## Finding the pressure that gives WSi2 (I4/mmm) a chosen elastic constant C13

The aim is to find the pressure that brings the elastic constant C13 of WSi2 (I4/mmm) to 133 GPa, to within 2 GPa. Calculations use PET-OMAD-S in UPET. The available settings are 0, 2.5, 5 and 10 GPa, and runs are limited to these.

Starting at 0 GPa, the calculation yields 99 GPa.

Since the opening run used a limiting setting and its value was too low, only one side is left to try. Running 5 GPa next gives 115 GPa.

Linearly, the last two runs point to about 10.6 GPa. Running at 10 GPa, the nearest available, yields 132 GPa.

Since this falls within the tolerance, no further run is needed.